### Selection of a crystal with a given density from a set of crystals of space group C2/m

Calculations with EAM in LAMMPS 22 Jul 2025 are used to find, among 8 crystals of space group C2/m, a crystal whose density equals 17.5 g/cm³ to within 0.4 g/cm³. Only one candidate is calculated at a time. The table below summarizes the mean atomic mass of each candidate, which does not need to be calculated.

| candidate | mean atomic mass (u) |
|---|---|
| FeNi3 | 58 |
| W5Mo | 169 |
| Fe4Ni | 56 |
| Ag2Pt3 | 160 |
| Co3Pd2 | 78 |
| Co5Pd2 | 73 |
| Mg2Ag5 | 84 |
| Al6Cu | 32 |

In earlier results for crystals of space group C2/m, the mean atomic mass and the density mostly increase together. This relation, limited to crystals of space group C2/m, served as a guide in the search.

1. The search is started with FeNi3, which gives 8.7 g/cm³.
2. A crystal with a higher mean atomic mass is required because the result lies below the target. Ag2Pt3, with a mean atomic mass of 160 u, is calculated next and gives 17.6 g/cm³.

This is within the tolerance of the target, 17.5 g/cm³, and this crystal is therefore identified as the one sought. The search ended after two runs.